I looked for the pressure at which the lattice parameter a of NbW (Cmmm) comes to 3.2155 Å, within 0.0020 Å, using PBE in VASP. Settings other than 0, 3, 6, 9 and 12 GPa cannot be run.

I started at 0 GPa, which gives 3.2294 Å. The value so far is too high. Since pressure usually shortens the lattice parameters, the next run was 6 GPa, which gave 3.2034 Å. The linear estimate from the last two runs is about 3.2 GPa. The closest setting available is 3 GPa, giving 3.2160 Å. That is within the tolerance of the target, so the search ends here.